**Selecting from crystals of space group R3 by longitudinal speed of sound**

We have 8 crystals of space group R3 and want one with a longitudinal speed of sound of 5.960 km/s, give or take 0.100 km/s. The longitudinal speed of sound is obtained from SevenNet-l3i5 calculations in SevenNet, for one candidate after another. As a guide, the following table lists the mean atomic mass of each candidate, which is known beforehand.

| candidate | mean atomic mass (u) |
|---|---|
| MgCdSn2O6 | 47.01 |
| Li2TaNbO6 | 38.37 |
| MgZnGeSnO6 | 37.70 |
| Sc2GaInS6 | 46.68 |
| Sc2GaInSe6 | 74.83 |
| NaLiBi2O6 | 54.39 |
| Al3GaIn4S12 | 49.73 |
| MgHgGeSnO6 | 51.22 |

Among crystals of space group R3, a higher mean atomic mass has mostly gone together with a lower longitudinal speed of sound in earlier results, and we use this to choose.

1. For the first candidate, MgHgGeSnO6, the calculation gives 5.229 km/s.
2. Since this falls short, we choose a candidate with a lower mean atomic mass, namely Sc2GaInS6 (46.68 u). Its result is 5.279 km/s.
3. To bring the value up, we pick Li2TaNbO6, whose mean atomic mass of 38.37 u is lower. This yields 5.606 km/s.
4. The result lies below the target. We therefore move to MgZnGeSnO6, with a lower mean atomic mass of 37.70 u, and obtain 6.109 km/s.

The search ends without a match. On the results so far and the rule guiding the search, the crystal sought should have a mean atomic mass between 37.70 u and 38.37 u, yet none of the untried candidates falls in that range. The closest result was that of MgZnGeSnO6, at 6.109 km/s.